Calculations with HSE06@PBE in GPAW 26.7.0, one candidate at a time, should find which of 10 films that contain aluminium has an electron affinity of 3.0 eV within 0.1 eV. PBE provides the relaxed crystal structures that these calculations start from. The following table collects the band gap of the candidates, as earlier calculations give it.

```
candidate           crystal structure                   film  band gap (eV)
Al4Ga6Sb5P5(11-20)                  –  9 Å, P at the surface           0.96
Al3SbAs2(11-20)                  P3m1                  4.2 Å           2.43
AlInO3(010)                        Cc                  6.1 Å           3.60
Al2Ga3As5(100)                   Imm2                  8.1 Å           1.75
AlIn5N6(10-10)                   P31m                  5.3 Å           1.18
YAlO3(11-20)                     R-3c                  5.3 Å           5.53
Al2Ga2PN3(110)                   Fmm2                  9.5 Å           1.70
GaAlAs2(100)                    P-4m2                 14.3 Å           1.51
AlGaIn2P4(11-20)                 P3m1                  4.0 Å           2.75
GaAlSb2(11-20)                    R3m                  4.4 Å           1.72
```

Earlier results for films that contain aluminium show that those with a larger band gap mostly have a smaller electron affinity, and this guides the choice of the next candidate. Starting with AlIn5N6(10-10), we find an electron affinity of 4.6 eV. Too high, so we pick a crystal with a larger band gap, namely YAlO3(11-20) at 5.53 eV. It yields 2.0 eV. A linear estimate gives a band gap of about 3.86 eV. AlInO3(010) comes nearest among the remaining candidates, with 3.60 eV, and its result is 4.1 eV. The search ends here without a match. The results so far, together with the rule that guides the search, place the wanted crystal at a band gap between 3.60 eV and 5.53 eV, but none of the untried candidates falls in that range. The closest result is that of YAlO3(11-20), at 2.0 eV.